For Ba3Sc2S6 (I4/mmm), the band gap depends on the share of Ba replaced by Sr. We look for the setting that gives 1.039 eV, within 0.005 eV, using PBEsol in VASP. Only a fixed set of settings can be run: 0, 33.3, 66.7 and 100 %.

Our first run is at 0 %. It yields 0.957 eV. The opening run, at one extreme of the settings, fell short of the target. Because of this, only settings on one side are left. We try 66.7 % next and obtain 1.026 eV. The direction was right and the step too short. A run further on, at 100 %, gives 1.053 eV. The search ends without a match. The results for 66.7 % and 100 % bracket 1.039 eV, yet neither falls within the tolerance. We keep 66.7 % as the closest, at 1.026 eV. A linear estimate places the target near 83 %.